**A crystal with a chosen transverse speed of sound among crystals that contain nitrogen**

The task in this entry is to find, among 11 crystals that contain nitrogen, one whose transverse speed of sound is 4.91 km/s within 0.06 km/s. Each candidate is calculated separately with PET-OMat-S in UPET 0.3.1.

Earlier calculations give the following values of volume per atom for the candidates.

| candidate | structure | volume per atom (Å³) |
|---|---|---|
| TaCrN2 | Imm2 | 9.6 |
| Ti3CrCN3 | Cm | 9.5 |
| Nb5CN4 | I4/m | 11.2 |
| ZnMo3N | Pm-3m | 13.7 |
| Hf3Ge3N8 | P-6 | 14.9 |
| VCr2WN2 | P4mm | 10.3 |
| HfMoN2 | Imm2 | 11.1 |
| Zr5SnN6 | C2/m | 12.8 |
| NbMo3N4 | P-6m2 | 10.3 |
| Ta5WC2N4 | Cm | 11.6 |
| Al2PN | R-3m | 12.0 |

In earlier results for crystals that contain nitrogen, crystals with a larger volume per atom mostly had a lower transverse speed of sound. I rely on this when picking the next candidate.

A first calculation, for ZnMo3N, gives a transverse speed of sound of 3.45 km/s. Since the result lies below the target, I choose a candidate with a smaller volume per atom. It is NbMo3N4 (10.3 Å³), and the result is 4.93 km/s. This is the crystal I was looking for.